This search looks for the pressure that gives WMoO6 (Pmm2) a lattice parameter a of 3.7243 Å, to within 0.0040 Å. Each run is a PET-MAD-S 1.6 calculation in UPET. The possible settings are 0, 5, 10 and 20 GPa. Values between them were not calculated.

The first run, at 0 GPa, gives 3.7437 Å.

The result so far was too high. Since pressure usually shortens the lattice parameters, the next run used 10 GPa. It gave 3.6991 Å.

A straight line through the last two runs reaches the target at about 4.3 GPa. The nearest available setting is 5 GPa. It gives 3.7222 Å.

The result lies within the tolerance. No further runs were needed.